The task is to identify which of 11 crystals with the antifluorite structure has a band gap within 0.10 eV of 1.82 eV, calculating the band gap with PBEsol+SOC in FLEUR MaX-R8.1 for one candidate at a time. Crystal structures were taken from earlier PBEsol relaxations.

Known values of mean atomic mass for all candidates:

| candidate | mean atomic mass (u) |
|---|---|
| Li2Te | 47 |
| Al2Pt | 83 |
| Li2S | 15 |
| Li2O | 10 |
| Na2Se | 42 |
| Na2Te | 58 |
| Na2S | 26 |
| Na2O | 21 |
| Ga2Pt | 112 |
| K2Pt | 91 |
| Al2Au | 84 |

Earlier results for crystals with the antifluorite structure show that those with a higher mean atomic mass mostly have a smaller band gap. This guides the choice of candidates. First, Li2S is calculated. Its band gap is 3.18 eV. To bring the value down, Li2Te is chosen for its higher mean atomic mass of 47 u. It yields 2.08 eV. Linear estimate from the last two results: a mean atomic mass of about 55 u. Nearest remaining candidate: Na2Te (58 u). Result: 1.77 eV. With this result the crystal in question is found, after three runs.